To find which of 9 crystals that contain zinc reaches a band gap of 1.64 eV to within 0.05 eV, candidates were calculated in turn using HSE06@PBE as implemented in GPAW 26.7.0. The atomic positions and cell shapes had been optimized beforehand with PBE. The mean atomic mass of each candidate is already known and is listed in the following table.

| candidate | mean atomic mass (u) |
|---|---|
| CaZnCd2O4 (Cm) | 49.3 |
| HfZn4SnO8 (P2/m) | 49.1 |
| Mg3Zn2CdHg2Te8 (C2) | 108.6 |
| ZnSnO2 (I4mm) | 54.0 |
| MgZnGeO4 (I2_12_12_1) | 32.3 |
| MgZn5O6 (R3) | 37.3 |
| K6ZnTe4 (P6_3mc) | 73.7 |
| MgZnCdO3 (Cmc2_1) | 41.7 |
| ZnCd3S4 (Amm2) | 66.4 |

The choice was guided by earlier results for crystals that contain zinc, in which a higher mean atomic mass usually accompanied a smaller band gap. The search begins with K6ZnTe4, which gives 2.29 eV. Since the value exceeds the target, the next candidate is Mg3Zn2CdHg2Te8, whose mean atomic mass is higher at 108.6 u. Its result is 1.66 eV. Its result meets the target of 1.64 eV within the tolerance, which identifies it as the crystal sought.